This page tracks a search for the volume per atom that brings the pressure of Ag (Pm-3m) to -6.7 GPa within 0.8 GPa, with each run done in the unnamed code at the LDA level. The calculations can only be carried out at 16.322, 17.064, 17.806, 18.172, 18.549, 20.032, 20.774 and 20.831 Å³, so the answer has to come from among these settings.

The first run, at 18.172 Å³, gives 2.2 GPa.

Our current value is too high. Physics points the way here: a smaller volume means a higher pressure. Following that, we moved to 18.549 Å³ and obtained 0.0 GPa.

Drawing a straight line through the last two results puts the target near 19.697 Å³, so we run at 20.032 Å³, the closest setting available, and get -6.5 GPa.

With that, the result sits within the tolerance of the target, and the search closes after three runs.

The table below lists every run described above, in the order they were carried out.

| volume per atom (Å³) | pressure (GPa) |
|---|---|
| 18.172 | 2.2 |
| 18.549 | 0.0 |
| 20.032 | -6.5 |